**Search among crystals of space group Pm that contain nitrogen for a target minimum direct gap**

Which of 15 crystals of space group Pm that contain nitrogen has a minimum direct gap of 0.873 eV, within 0.090 eV? The minimum direct gap is calculated with PBEsol in Quantum ESPRESSO, one candidate at a time.

From earlier calculations, the mean nearest-neighbour distance is known for each candidate. The values are:

```
candidate   mean nearest-neighbour distance (Å)
La8Se3S3N4                                 2.57
HfSi3Ge2N8                                 1.78
AlGa2BN4                                   1.74
InAlN2                                     2.12
Sc4AlInN6                                  2.18
HfSi4GeN8                                  1.76
ZnAl2SnN4                                  1.92
GeSn2N4                                    1.94
ZnAl2GeN4                                  1.87
SiGe5N8                                    1.81
Hf2GeN4                                    1.95
YSc2AlN4                                   2.03
Al2GaAsN4                                  1.91
AlGa4In3N8                                 1.96
AlIn3N4                                    2.02
```

The choice of the next candidate follows a trend from earlier results for crystals of space group Pm that contain nitrogen: where the mean nearest-neighbour distance is larger, the minimum direct gap is mostly smaller.

1. The calculation for Hf2GeN4 comes first and yields 1.300 eV.
2. The value is too high. The candidate YSc2AlN4 has a larger mean nearest-neighbour distance, 2.03 Å, and its result is 2.013 eV.
3. The result for YSc2AlN4 moved away from the target, against the rule of thumb. The mean nearest-neighbour distance alone does not decide the outcome. The search continues. Since the value is above the target, the search moves to a larger mean nearest-neighbour distance. Sc4AlInN6, at 2.18 Å, yields 0.838 eV.

This matches 0.873 eV within the tolerance. The search ends here.